The task is to identify, among 10 crystals that contain sulfur, one with a minimum direct gap of 1.6 eV within 0.1 eV. Calculations with PBE in FLEUR are carried out for one candidate at a time. All calculations start from structures that had previously been relaxed with r2SCAN.

For all candidates the mean atomic mass is available in advance. The values are as follows.

```
candidate     structure  mean atomic mass (u)
Sn4Te2SeS            Pm                   105
ZnAl2S4             I-4                    35
MgS         zinc blende                    28
Cd3HgSe2S2         P3m1                    95
ZnGa2S4             I-4                    48
YTlS2              R-3m                    89
ZnS            wurtzite                    49
Hf2Pt2SeS7           Cm                    88
MgHgS2              R3m                    72
ZnIn2S4             I-4                    60
```

Among crystals that contain sulfur, earlier results indicate that a higher mean atomic mass mostly goes with a smaller minimum direct gap. The selection of candidates is guided accordingly.

The search started from Sn4Te2SeS, for which the calculated minimum direct gap is 0.8 eV.

The result lies below the target. Accordingly, Hf2Pt2SeS7 was selected, whose mean atomic mass of 88 u is lower. Its calculation yielded 0.9 eV.

As the value is too low, the search moved to a lower mean atomic mass, taking MgHgS2 (72 u). The outcome was 0.8 eV.

Contrary to the guiding tendency, MgHgS2 led away from the target, which suggests that factors other than mean atomic mass play a part. Further candidates are examined below. As the value is too low, the search moved to a lower mean atomic mass, taking ZnS (49 u). The outcome was 2.2 eV.

Joining the last two results by a straight line gives a mean atomic mass of about 59 u for the target. Among those left, ZnIn2S4 (60 u) is nearest, and its result was 1.6 eV.

This crystal meets the requirement, and the search is accordingly closed.